Finding a crystal with a given mean nearest-neighbour distance among crystals that contain copper

The question is this. Which of 11 crystals that contain copper has a mean nearest-neighbour distance of 2.614 Å, within 0.010 Å? The mean nearest-neighbour distance is calculated for one candidate at a time, with PBE in Quantum ESPRESSO 7.5.

We already know the mean atomic mass of all candidates. It is listed below.

| candidate | mean atomic mass (u) |
|---|---|
| InCu (P-3m1) | 89 |
| Mn6CuPt5 (Pmmm) | 114 |
| Ca2Cu6P5 (I4/mmm) | 47 |
| CuIr2 (I4/mcm) | 149 |
| Zn3CuAg (P3m1) | 74 |
| ScGaCu2O4 (P-3m1) | 38 |
| Ca3Cu2Cl2O4 (I4/mmm) | 35 |
| Al8Cu2PtRu (C2) | 53 |
| Rb3CuO2 (R-3c) | 59 |
| In2CuAgSe4 (I-4) | 90 |
| ZnAlCuAs2 (Pmmm) | 61 |

Earlier results suggest a rule that holds for crystals that contain copper. Where the mean atomic mass is higher, the mean nearest-neighbour distance is mostly larger as well. We follow this rule in choosing candidates. The search starts with Ca2Cu6P5, which gives 2.448 Å. The result lies below the target. We therefore turn to a crystal with a higher mean atomic mass: ZnAlCuAs2, at 61 u. Its value is 2.566 Å. On a linear estimate, the target corresponds to a mean atomic mass of about 67 u. The nearest remaining candidate is Zn3CuAg, with a mean atomic mass of 74 u. It yields 2.521 Å. This result for Zn3CuAg runs against the rule of thumb. Other factors besides the mean atomic mass play a part. The search proceeds. To raise the result, the next candidate has a higher mean atomic mass: InCu at 89 u, yielding 2.611 Å. With this result the target is met. The search ends here.